## LiNbO3 (R-3c): pressure required for a target band gap

For LiNbO3 (R-3c), the pressure giving a band gap of 2.610 eV within 0.005 eV is sought by calculation (PBEsol, Quantum ESPRESSO). Runs can be set up at 0, 1.5, 3, 4.5 and 6 GPa. Intermediate settings are not possible.

Run 1, at 1.5 GPa, gives 2.582 eV. With the value too low and only one run so far, the next run is at 3 GPa. It gives 2.612 eV. The target was 2.610 eV, and this result is within tolerance. Done. Interpolation between runs puts exactly 2.610 eV at about 2.90 GPa.